We want the pressure that brings the density of Cd3Cu3P4 (P-42m) to 5.77 g/cm³, to within 0.02 g/cm³. Calculations with PET-OMAD-S in UPET 0.3.1 are used to find it. Calculations are available only at the following settings: 0, 2, 4, 6 and 8 GPa.

Our first setting is 6 GPa. The result is 6.15 g/cm³. The current value is too high. Since pressure raises the density, the next setting has to lie on the side that corrects this, which is 4 GPa. It gives 6.03 g/cm³. From a straight line through the last two points, the target should lie near -0.3 GPa. The nearest setting we can use is 0 GPa, and it gives 5.77 g/cm³. This meets the target within the tolerance, and the search is complete after three runs.